**Finding the biaxial strain in the (001) plane that gives NiS (rock salt) a chosen density**

For NiS (rock salt), we look for the biaxial strain in the (001) plane that gives a density of 5.618 g/cm³ (within 0.010 g/cm³). Calculations with CHGNet 0.3.0 in the chgnet package will tell us. Keep in mind that we cannot pick any setting we like. Runs exist for -1, -0.5, 0, +0.5 and +1 % and nothing else.

Run one, at 0 %, gives 5.735 g/cm³.

We are too high at the moment. Recall that stretching a crystal usually lowers its density. This points us to +1 %, which gives 5.614 g/cm³.

This is within the tolerance, and the search ends. In total we made two runs.

Between the runs, interpolation places exactly 5.618 g/cm³ near +0.967 %.